**Matching a wanted density within crystals of the WC type**

Which of these 14 crystals of the WC type has a density of 13.37 g/cm³, within 0.40 g/cm³? We calculate the density one candidate at a time with AM05 in SIESTA. Listed below is the known mean atomic mass for each of the candidates.

| candidate | mean atomic mass (u) |
|---|---|
| TiAl | 37 |
| TiNi | 53 |
| NbP | 62 |
| TiCu | 56 |
| AgPt | 151 |
| InN | 64 |
| TaN | 97 |
| WSi | 106 |
| VN | 32 |
| SrLa | 113 |
| ZrS | 62 |
| HfS | 105 |
| WGe | 128 |
| SnS | 75 |

For crystals of the WC type, earlier results point to a pattern: when the mean atomic mass is higher, the density is mostly higher as well. We choose candidates with that in mind. We start with AgPt: 16.06 g/cm³. Too high, which points to a lower mean atomic mass. WGe, at 128 u, gives 13.64 g/cm³. The search stops with this crystal, since it is the one we were looking for.